## Finding a target density among crystals that contain potassium

We search 11 crystals that contain potassium for a density of 2.877 g/cm³, within 0.100 g/cm³. The calculations use PET-OMat-S in UPET. One candidate is done at a time. The mean atomic mass of each candidate is already known:

| candidate | mean atomic mass (u) |
|---|---|
| RbKCa2F6 (Fm-3m) | 31.9 |
| KNbCu2Se4 (Ama2) | 71.9 |
| K2LiSbCl6 (Fm-3m) | 42.0 |
| K4CuP2 (R-3m) | 40.3 |
| KSnAsCl2 (P-6m2) | 60.7 |
| K4SrSe2I2 (P4/mmm) | 72.9 |
| KAgBr3 (R3c) | 77.3 |
| K3Na3Li6As4 (Cm) | 33.0 |
| K6MnCl8 (Fm-3m) | 38.2 |
| KTaO3 (R-3) | 53.6 |
| KIn9Ni2 (P6/mmm) | 99.2 |

Earlier data on crystals that contain potassium help here. Those with a higher mean atomic mass tend to have a higher density. So the mean atomic mass points to the next candidate.

1. The search begins with KTaO3, whose density is 5.631 g/cm³.
2. The result is above the target. So the next pick is RbKCa2F6, with a lower mean atomic mass of 31.9 u. It gives 2.906 g/cm³.

The tolerance is met, so this is the crystal we wanted.